**ZnHgI4 (P-4m2): band gap against biaxial strain in the (001) plane**

This search varies the biaxial strain in the (001) plane for ZnHgI4 (P-4m2). The target is a band gap of 1.52 eV, give or take 0.01 eV. The calculations use PBE+D3(BJ) in GPAW. The settings available for runs are -2.4, -1.2, 0, +1.2 and +2.4 %, and no others.

First run: at −1.2 %, the value is 1.61 eV. This lies above the target. A second run at −2.4 % should show which way to go. It yields 1.62 eV.

The value moved away from the target. So we turn around and run at 0 %. The result is 1.59 eV. The value moved toward the target but did not reach it. A run further on, at +2.4 %, gives 1.52 eV. The tolerance is met, so the search ends. It took four runs in total.

The table gives each run in the sequence in which it was done.

\begin{tabular}{lr}
\hline
strain (\%) & band gap (eV) \\
\hline
-1.2 & 1.61 \\
-2.4 & 1.62 \\
0 & 1.59 \\
2.4 & 1.52 \\
\hline
\end{tabular}